# Reaching a target volume per atom for PdSe2 (Pa-3) by adjusting the biaxial strain in the (111) plane

We want the volume per atom of PdSe2 (Pa-3) to equal 20.67 Å³, within 0.02 Å³. The setting we vary is the biaxial strain in the (111) plane. Each run is a PBE calculation in CP2K. Keep in mind that only a few settings are available. They are -0.8, 0, +0.8 and +1.6 %.

We begin at 0 %. The first run gives 20.82 Å³. The current value is too high. Here the physics helps, since stretching a crystal usually gives it more volume. The next setting is therefore −0.8 %. It gives 20.67 Å³. That is what we wanted. The target of 20.67 Å³ is reached within the tolerance, and the search ends after two runs.